The task is to find the biaxial strain in the (010) plane at which Zr3HfN4 (Cmmm) has an in-plane stress of -11.8 GPa, within 1.0 GPa, using PBEsol in CP2K 2026.2. Calculations are available only at the following settings: -1.6, -0.8, +0.8 and +1.6 %.

The run at +1.6 % comes first and gives 9.7 GPa.
Because more stretching needs more tensile stress and the value so far is too high, +0.8 % is the setting to try next. It gives 5.1 GPa.
By a linear estimate, the target lies at about -2.14 %. The next run uses the nearest available setting, -1.6 %, and gives -12.0 GPa.
This is within the tolerance, which ends the search after three runs.